For Sc2Co (I4/mcm), the thickness of a film with (101) faces is changed until the surface energy is 1.433 J/m², within 0.004 J/m². All runs are done with PBE in SIESTA. Only the values 4.2, 6.3, 8.4 and 10.5 Å can be sampled in the calculations.

The first run, at 6.3 Å, gives 1.513 J/m². The result is above the target. A single run cannot show the direction, so the next run is at 10.5 Å. It gives 1.517 J/m². The step was in the wrong direction. Going the other way, to 4.2 Å, gives 1.431 J/m². The result is within the tolerance, so the search stops. In total we made three runs.